The aim is to find the strain along [100] under uniaxial stress that brings the volume per atom of Ga2PN (P-4m2) to 15.99 Å³, within 0.02 Å³. Each run is a PBE calculation in CP2K 2026.2. For reference, the available settings are -3.6, -2.4, -1.2 and 0 %, and no others.

Starting at 0 %, the calculation gives 16.10 Å³. So far the result is too high, and stretching a crystal usually gives it more volume. The search therefore continues with -2.4 %, and the value becomes 15.89 Å³. The last two points define a straight line that meets the target at about -1.3 %. At -1.2 %, the closest available setting, the value is 16.00 Å³. This falls within the tolerance, so the search is complete.